Picking one of the crystals that contain carbon by its minimum direct gap

Goal: find which of 13 crystals that contain carbon has a minimum direct gap of 4.0 eV, within 0.1 eV. We calculate the minimum direct gap one candidate at a time with HSE06 in VASP 6.6.1. The structures come from an earlier relaxation with PBE, a different method from the one used here. Each candidate comes with a known mean atomic mass, as follows:

| candidate | structure | mean atomic mass (u) |
|---|---|---|
| SiGeSn3C3 | R3m | 62 |
| SiC7 | P-43m | 14 |
| GeCO4 | F-43m | 25 |
| ZrSiC2 | P6_3mc | 36 |
| SiSnC2 | P6_3mc | 43 |
| Ba6TeCN2 | P-6m2 | 99 |
| Zr3Si5C8 | P3m1 | 32 |
| TiSiC2 | R3m | 25 |
| TiC | zinc blende | 30 |
| Si5GeC6 | P31m | 24 |
| SiSnC2 | P3m1 | 43 |
| Si5SnC6 | P31m | 28 |
| Si3Pb2C5 | P3m1 | 56 |

The choice follows a trend from earlier results: in crystals that contain carbon, the mean atomic mass and minimum direct gap mostly move in opposite directions, so a higher mean atomic mass points to a smaller minimum direct gap.

We begin the search at Si5SnC6, which yields 3.3 eV.

Too low. We pick Si5GeC6 with a lower mean atomic mass of 24 u and obtain 3.3 eV.

The result lies below the target. Next is SiC7, whose mean atomic mass is lower (14 u), and it yields 4.0 eV.

That matches 4.0 eV, and the search ends with this crystal after three runs.